Which biaxial strain in the (0001) plane gives GaAlAs2 (P3m1) a density of 4.44 g/cm³, within 0.01 g/cm³, is determined here by calculations with GFN1-xTB in tblite 0.8.0. Runs could be performed at -2, -1, 0, +1 and +2 % and at no other settings.

To begin with, a run at 0 % gives 4.49 g/cm³. The value so far was too high. Since stretching a crystal usually lowers its density, the next run moved to +2 %, which gave 4.36 g/cm³. A straight line through the last two runs reaches the target at about +0.8 %. The nearest available setting is +1 %, which gives 4.42 g/cm³. Although the results for 0 % and +1 % enclose the target of 4.44 g/cm³, neither lies within the tolerance, and no setting between them is available. The nearer one, +1 %, gives 4.42 g/cm³. Interpolating linearly suggests a setting of about +0.7 %.

For reference, the following table gathers every run described above in the sequence in which it was made.

| strain (%) | density (g/cm³) |
|---|---|
| 0 | 4.49 |
| 2 | 4.36 |
| 1 | 4.42 |